## Volume per atom across crystals that contain zirconium and the search for a target value

Among 11 crystals that contain zirconium, I looked for one with a volume per atom of 14.94 Å³ to within 0.50 Å³. The calculations were done with PBE+rVV10L in VASP 6.6.1, one candidate at a time. We already know the mean atomic mass of all the candidates. They are listed here:

```
candidate,structure,mean atomic mass (u)
ZrMoN2,R-3m,54
ZrTiO4,Pc,34
ZrHfSe4,P4/mmm,98
Zr3Ge4Sn,P-43m,85
ZrTiSe4,Imma,76
Ba3ZrHf2O9,P4/mmm,67
ZrHfSiGeO8,I-4m2,42
ZrW2,cubic Laves,153
ZrO2,fluorite,41
ZrPbBr2O2,P4mm,82
ZrN,NiAs type,53
```

The choice was guided by earlier results for crystals that contain zirconium, where those with a higher mean atomic mass mostly had a larger volume per atom.

Starting with ZrPbBr2O2, the result was 20.94 Å³. Since the result is above the target, I moved to a lower mean atomic mass and took ZrN (53 u), which gave 12.05 Å³. A linear estimate from the last two results points to a mean atomic mass of about 62 u. I took Ba3ZrHf2O9, the nearest of those left with 67 u, and got 14.81 Å³. That matches the target of 14.94 Å³ within the tolerance, so this is the crystal I was looking for. It took three runs to find it.